Calculations at the PET-MAD-S 1.6 level in UPET 0.3.1 were used to locate the pressure at which Al (fcc) attains a density of 3.05 g/cm³, to within 0.02 g/cm³. Runs can be carried out only at 0, 4, 8 and 16 GPa, with no intermediate settings.

At 16 GPa, the initial run returns 3.22 g/cm³. It is known that pressure raises the density. As the value reached so far is too high, the search moves to the side this points to, where 8 GPa gives 3.04 g/cm³. This agrees with the target of 3.05 g/cm³ within the tolerance, and the search therefore ends here.